Among 12 crystals of three elements, we look for one whose maximum atomic spin moment is 1.1 μB, to within 0.2 μB. Each candidate is calculated separately with PBE+U, using VASP.

Before starting, it helps to recall the volume per atom of the candidates, known from earlier calculations:

```
candidate           volume per atom (Å³)
MnTl2O3 (Pnma)                     16.11
Mn5CrO8 (P1)                       11.61
KV4O9 (Pmn2_1)                     12.64
Eu2ZnO3 (C2/c)                     15.66
MnAg2F5 (C2/c)                     14.86
SrNiF4 (Cmc2_1)                    13.96
BaMn2F7 (C2/c)                     14.45
Gd6Cd4Ni13 (Im-3m)                 17.13
Cr2FeO4 (I4_1md)                   11.10
MgCr7O12 (Im-3)                    10.31
MnSn2O4 (spinel)                   14.94
EuCoSn3 (Cmmm)                     25.33
```

Earlier results for crystals of three elements show that those with a larger volume per atom mostly have a larger maximum atomic spin moment. We use this to guide the choice of candidates.

1. The calculation for EuCoSn3 comes first and gives 6.7 μB.
2. We are above the target, and a crystal with a smaller volume per atom comes next: SrNiF4, at 13.96 Å³. Its result is 1.8 μB.
3. A linear estimate gives a volume per atom of about 12.34 Å³. Among the remaining candidates, KV4O9 comes closest at 12.64 Å³. It gives 1.1 μB.

This is close enough to the target, so we have found the crystal in question.